### Finding a crystal with a target volume per atom among crystals of space group P-3m1 that contain tin

Suppose we need a volume per atom of 17.212 Å³, within 0.700 Å³, and have 13 crystals of space group P-3m1 that contain tin to choose from. Using SevenNet-l3i5 in SevenNet, we calculate the volume per atom of one candidate after another.

We already have the mean atomic mass for all of them, as listed below.

\begin{tabular}{lr}
\hline
candidate & mean atomic mass (u) \\
\hline
Sr3Nb2SnO9 & 47.42 \\
Nb2SnPb3O9 & 71.34 \\
Ba3Zr2SnO9 & 57.14 \\
SnPb2TeSe2 & 136.44 \\
Co2NiPdSn4 & 94.73 \\
Mg3ZrSn2O9 & 36.37 \\
Ca3Nb2SnO9 & 37.92 \\
CoCu2Pd3Sn6 & 101.46 \\
Al2SnPbO6 & 47.59 \\
HgSnPb4Te6 & 159.47 \\
Ba3Nb2SnO9 & 57.37 \\
Ni5CuSn6 & 89.11 \\
CdSn2Te3 & 122.10 \\
\hline
\end{tabular}

Earlier results show a rule for crystals of space group P-3m1 that contain tin: if the mean atomic mass is higher, the volume per atom is mostly larger too. The choice follows this rule.

1. First comes Al2SnPbO6: 12.493 Å³.
2. The result is below the target, so we move to a higher mean atomic mass. The crystal Nb2SnPb3O9, at 71.34 u, gives 15.987 Å³.
3. Draw a straight line through the last two results: it reaches the target at a mean atomic mass of about 79.67 u. Among those left, Ni5CuSn6 with 89.11 u is nearest. Its result is 17.564 Å³.

This crystal meets the target within the tolerance, and the search ends after three runs.